This search looks among 13 crystals of space group P4/mmm for a Debye temperature of 383.4 K, within 10.0 K, calculating one candidate at a time with PET-OMAD-S in UPET 0.3.1.

Earlier calculations give the mean nearest-neighbour distance for each candidate, as listed below.

```
candidate  mean nearest-neighbour distance (Å)
Ti2RuMo                                  2.659
Sc2GaCu                                  2.831
Ca2SeS                                   2.876
CsPbBrCl2                                3.066
InAg6Pb                                  2.926
WMoS6                                    2.316
ZrHfN2                                   2.261
V2SiC                                    2.247
SrAg                                     3.327
Ga2CoRu                                  2.516
CdPbSe2                                  2.942
NbW3                                     2.755
BeHgS2                                   2.547
```

Among crystals of space group P4/mmm, a larger mean nearest-neighbour distance has mostly gone with a lower Debye temperature in earlier results. The search uses this as a guide.

The search begins with SrAg, which gives 186.0 K.

Ca2SeS follows, as its mean nearest-neighbour distance of 2.876 Å is smaller and the last result was too low. The result is 377.3 K.

With the target of 383.4 K met within the tolerance, this crystal is the one that was looked for.